Finding the share of Te replaced by S that gives AlSiTe (R-3m) a chosen density

Let me now determine at which share of Te replaced by S the density of AlSiTe (R-3m) equals 3.32 g/cm³ to within 0.07 g/cm³. I calculate it with rVV10, running the unnamed code. Runs are possible at 0, 25, 50, 75 and 100 %, and at no other settings.

To start, I take 100 % and get 2.20 g/cm³. My first run used a setting at one end of the range, and the value came out too low. That leaves settings on one side only, so I try 50 % next, which gives 3.00 g/cm³.

From a straight line through the two latest points I estimate about 30 %. So I run at 25 %, the nearest setting available, and find 3.32 g/cm³. The result lies within the tolerance of the target, so I am done after three runs.